### A crystal of specified minimum direct gap from crystals that contain magnesium

PBEsol calculations in FLEUR, one candidate at a time, seek a minimum direct gap of 3.5 eV (within 0.2 eV) among 14 crystals that contain magnesium. The structures used here are those relaxed with LDA.

The mean atomic mass of each candidate is already known:

| candidate | structure | mean atomic mass (u) |
|---|---|---|
| MgZnO2 | P-4m2 | 30.4 |
| MgZn2CdO4 | P4mm | 41.4 |
| MgZn2S3 | P3m1 | 41.9 |
| MgO | rock salt | 20.2 |
| Mg2ZnCdO4 | P3m1 | 36.3 |
| Mg4ZnCdO6 | P2/m | 30.9 |
| MgZnO2 | P4/mmm | 30.4 |
| BaMg2Bi2 | P-3m1 | 120.8 |
| MgZnF4 | Cmmm | 27.6 |
| MgS | wurtzite | 28.2 |
| MgGa2O4 | spinel | 32.5 |
| Mg2ZrSnO6 | P4/mmm | 35.5 |
| MgHgSe2 | R3m | 95.7 |
| MgBe2P2 | P-3m1 | 20.9 |

Among crystals that contain magnesium, those with a higher mean atomic mass have mostly had a smaller minimum direct gap in earlier results, and the choice of candidates follows this.

For MgZn2CdO4, the first candidate, the minimum direct gap is 2.0 eV.

Since the value is too low, the search moves to a lower mean atomic mass: MgO (20.2 u), giving 5.0 eV.

A straight line through the last two points calls for a mean atomic mass of about 30.8 u. Mg4ZnCdO6, whose mean atomic mass is 30.9 u, comes nearest and gives 2.8 eV.

The last two results, joined by a straight line, reach the target at a mean atomic mass of about 27.5 u. Of the remaining crystals, MgZnF4 with 27.6 u is closest. It gives 5.1 eV.

Since the value is too high, the search moves to a higher mean atomic mass: MgZnO2 (P-4m2) (30.4 u), giving 2.0 eV.

The result is too low, so MgS follows, with a lower mean atomic mass of 28.2 u. It yields 3.4 eV.

With the result inside the tolerance of the target, this crystal is the one sought. The search took six runs.